This search sought the strain along [0001] under uniaxial stress giving ZnSnO3 (R3c) a band gap of 1.922 eV, within 0.006 eV. All runs used r2SCAN with the unnamed code. Runs were possible only at 0, +0.75, +1.5 and +2.25 %.

At +0.75 %, the first run gave 1.964 eV. Too high, but one point did not fix the direction. A second run at +2.25 % gave 1.885 eV. A linear estimate from the last two runs put the target near +1.55 %. The run at +1.5 %, the closest setting available, gave 1.926 eV. The result fell inside the tolerance, so no further runs were made. The search took three runs.